# Locating the biaxial strain in its plane at which GeSnBi4Te8 (single layer) attains a target ionisation energy

Calculations with HSE06@PBE, performed in GPAW, are used to determine the biaxial strain in its plane at which the ionisation energy of GeSnBi4Te8 (single layer) equals 5.24 eV to within 0.01 eV. The geometries were taken from an earlier relaxation with r2SCAN. Within this study, a crystal can be evaluated at 0, +1.2, +2.4 and +3.6 % only.

The search begins at 0 %, where the result is 5.14 eV. The initial calculation was made at an extreme setting and produced a value below the target. This leaves only settings on one side, and the search proceeds to +2.4 %, for which the result is 5.32 eV. A straight line through the last two results reaches the target at about +1.3 %. The nearest available setting, +1.2 %, gives 5.24 eV. The result lies within the tolerance, so the search is concluded.